The task: find one of 12 crystals of space group R3m that contain nitrogen whose shear modulus is 86.68 GPa, within 5.00 GPa. We calculate candidates one by one with PET-OMAD-S in UPET 0.3.1. The table below shows the formation energy for each candidate, taken from earlier calculations.

```
candidate    formation energy (eV/atom)
CuRh2N2Cl2                       0.0974
YSc2Al2N5                       -1.6328
CdSnN2                           0.2813
InAlN2                          -0.6410
HfVCN                           -1.1387
Ga4In3As5N2                     -0.0647
AlGa4N5                         -0.7786
Ga8SbP5N2                       -0.2009
Zr2Ti2CN3                       -1.6874
Ga4InN5                         -0.4407
ZrSiGe4N8                       -0.4581
AlIn4N5                         -0.2343
```

Among crystals of space group R3m that contain nitrogen, a higher formation energy mostly goes with a lower shear modulus, as earlier results show. This guides our next pick.

1. We start with ZrSiGe4N8. The result is 118.21 GPa.
2. Too high. Ga4In3As5N2 has a higher formation energy, -0.0647 eV/atom. Its result is 20.90 GPa.
3. The last two results give a linear estimate: a formation energy of about -0.3306 eV/atom. We take AlIn4N5, at -0.2343 eV/atom, as the nearest remaining candidate. It gives 55.07 GPa.
4. We draw a straight line through the last two points. It predicts the target near a formation energy of -0.3912 eV/atom. The closest remaining candidate is Ga4InN5 (-0.4407 eV/atom). Its result is 84.66 GPa.

This is the crystal we are looking for, so the search ends.